At which strain along [1-100] under uniaxial stress does the minimum direct gap of ZnSnO3 (R3c) come to 0.93 eV, within 0.01 eV? This question is answered here with PBEsol calculations in SIESTA. Only the settings 0, +1.5, +3 and +4.5 % were available for the runs.

I started with a run at 0 %, which gives 0.98 eV. Run one used an end setting and came out too high. That leaves settings on one side only. Next is +3 %, which gives 0.88 eV. The last two runs give a straight line that meets the target at roughly +1.5 %, and the run at the closest available setting, +1.5 %, gives 0.93 eV. That is within the tolerance, so this run concluded the search.